**Which of the crystals that contain zinc reaches a target effective electron mass**

Which of 8 crystals that contain zinc has an effective electron mass of 0.053 mₑ, within 0.008 mₑ? The effective electron mass is calculated for one candidate at a time, with BLYP+D3 in SIESTA.

The band gap of each candidate is known from earlier calculations and is listed below.

| candidate | band gap (eV) |
|---|---|
| ZnSe (wurtzite) | 1.359 |
| Zn6Cd2TeSeS6 (Pm) | 0.630 |
| MgZnSe2 (Pca2_1) | 2.140 |
| Mg3ZnO4 (Cmmm) | 3.441 |
| ZnCdCl4 (C2/m) | 3.618 |
| Mg3ZnS4 (Cmmm) | 1.171 |
| Mg3ZnSO3 (Amm2) | 1.143 |
| ZnCd2Te3 (Cm) | 0.593 |

Earlier results indicate that, for crystals that contain zinc, the effective electron mass is mostly larger where the band gap is larger. The choice of candidates follows this pattern.

1. The first candidate is ZnSe, and its effective electron mass comes out as 0.098 mₑ.
2. The result lies above the target. The next candidate therefore has a smaller band gap: Mg3ZnSO3, at 1.143 eV, which gives 0.259 mₑ.
3. Against expectation, Mg3ZnSO3 gives a value further from the target, so the band gap is only part of the picture. The search continues. Since the value is too high, we turn to ZnCd2Te3, with a smaller band gap of 0.593 eV. The result is 0.055 mₑ.

This crystal meets the target within the tolerance, which ends the search after three runs.